We're looking through 15 crystals that contain aluminium for a maximum zone-centre phonon frequency without LO shift of 319 cm⁻¹, with a tolerance of 20 cm⁻¹. The maximum zone-centre phonon frequency without LO shift of each candidate is calculated with PBEsol in VASP 6.6.1 as we go. From earlier calculations we already know the volume per atom of each candidate:

```
candidate      structure  volume per atom (Å³)
Sc2Al2InN5          Immm                 10.47
AlInSe2             C2/c                 25.15
GaAl3As4           P-4m2                 22.88
TiAlNiRu            P4mm                 13.12
ZrHf3Al2C2          P3m1                 16.45
VAlB                Cmcm                 10.77
TiAlAg              P3m1                 16.21
Al2Ni       antifluorite                 14.88
AlGaBi2              R3m                 31.86
AlInBiAs             R3m                 29.98
Al2CuPt           P4/mmm                 13.67
Al3In2P5            Imm2                 22.25
Al3CoNiRu           P3m1                 12.08
AlCuO2              P4mm                 10.45
MgAlHC            P4/mmm                  9.87
```

We can lean on earlier results here. For crystals that contain aluminium, a larger volume per atom mostly comes with a lower maximum zone-centre phonon frequency without LO shift.

The search opens with Al3CoNiRu, with a maximum zone-centre phonon frequency without LO shift of 380 cm⁻¹. The value is too high. A crystal with a larger volume per atom is taken next, Al2CuPt (13.67 Å³), and gives 321 cm⁻¹. So this is the crystal we were looking for.